We want to find the uniaxial strain along z at which GaN (wurtzite) has an energy above the undeformed crystal of 1.9 meV/atom, to within 0.6 meV/atom. The calculations use PBEsol in the unnamed code. Only the settings +0.6, +1.2, +1.8, +2.4 and +3 % can actually be computed here.

At +0.6 %, the first result is 0.5 meV/atom. We are too low at the moment. Recall that the energy rises as the crystal is deformed further. Following that, we try +1.2 % next, which gives 1.9 meV/atom. This is within the tolerance, and no further runs are needed.